Which biaxial strain in the (100) plane puts the band gap of Rb2AgSb (Cmcm) at 1.167 eV, allowing 0.008 eV either way? Runs with LDA in SIESTA provide the answer. The geometries used here were relaxed in advance with PBEsol. Runs were possible at a fixed set of values, namely -0.8, 0, +0.8 and +1.6 %.

The search begins at 0 %, which gives 1.116 eV. The result lies below the target. A second run, at +0.8 %, is needed to find the direction. It yields 1.060 eV. A straight line through the last two runs reaches the target at about -0.73 %. The nearest available setting is -0.8 %, which gives 1.171 eV. It lies within the tolerance of the target. No further run is needed.